In this section I try to find which of 14 crystals that contain germanium has an effective electron mass of 0.55 mₑ to within 0.03 mₑ, calculating the effective electron mass of one candidate after another with PBEsol in VASP.

For each of the candidates, the minimum direct gap had already been calculated previously, and the values are listed below.

| candidate | structure | minimum direct gap (eV) |
|---|---|---|
| Hf3Ge3N8 | P-6 | 1.6 |
| Rb2Ag2SiGeO6 | C2 | 1.5 |
| HfGe2SnO6 | I4/m | 1.9 |
| Ba4GeTe4Se | R3m | 0.7 |
| NbAlSiGeO8 | I-4m2 | 3.8 |
| CsRbGe2Br6 | Pm | 3.1 |
| SiGe2CN4O2 | P1 | 3.9 |
| Cs3AuGe4 | Pmmn | 1.0 |
| MgGeO3 | R-3c | 2.5 |
| Ba2GeTe3 | P-3m1 | 0.6 |
| HfGe2SnO8 | Cmmm | 1.8 |
| Ge3PbO8 | Immm | 0.4 |
| Mg2CdGe3O6 | Cm | 1.4 |
| GeC3O8 | C2 | 4.2 |

Among crystals that contain germanium, previous results suggest that when the minimum direct gap is larger, the effective electron mass is mostly larger too, so this relation was used to select candidates.

Starting with HfGe2SnO6, the effective electron mass comes out as 0.40 mₑ.

Because the last result is too low, MgGeO3 was taken next, as its minimum direct gap of 2.5 eV is larger, and the calculation gives 0.31 mₑ.

Against the rule of thumb, MgGeO3 moved the result further from the target, which shows that the minimum direct gap alone does not decide the outcome, and the search goes on. Because the last result is too low, CsRbGe2Br6 was taken next, as its minimum direct gap of 3.1 eV is larger, and the calculation gives 0.57 mₑ.

That is within the tolerance, which identifies this crystal as the one being searched for.